The task is to find a band gap of 2.3 eV, within 0.1 eV, among 11 crystals that contain titanium. Candidates are calculated one at a time using r2SCAN+rVV10 in the unnamed code. Earlier calculations already provide the mean nearest-neighbour distance for every candidate, listed here.

| candidate | structure | mean nearest-neighbour distance (Å) |
|---|---|---|
| Ti4ZnPbN2 | P-6m2 | 2.2883 |
| TiMoTeSeS2 | P3m1 | 2.4983 |
| Ti3Te4 | R-3m | 2.7168 |
| ThZrTiO6 | Cm | 1.9953 |
| BaTi2PbO6 | Pmm2 | 2.0295 |
| SrTiO3 | I4/mcm | 2.0926 |
| TiAlCoRu | F-43m | 2.5560 |
| BaCaTi2O6 | Pmm2 | 2.0275 |
| TiMoTe2S2 | P3m1 | 2.5329 |
| Ba2CaTi4PbO12 | Fmm2 | 2.0264 |
| TiMoSe2S2 | P3m1 | 2.4591 |

For crystals that contain titanium, earlier results link a larger mean nearest-neighbour distance to a smaller band gap in most cases. Candidates are picked with this in mind.

First, TiMoSe2S2: the result is 0.0 eV. Too low. The next choice is BaCaTi2O6, whose mean nearest-neighbour distance of 2.0275 Å is smaller, and its result is 2.5 eV. A linear estimate from the last two results gives a mean nearest-neighbour distance of about 2.0620 Å. The closest remaining candidate is SrTiO3, at 2.0926 Å, which yields 2.3 eV. This crystal falls within the tolerance and is therefore the match. The search took three runs.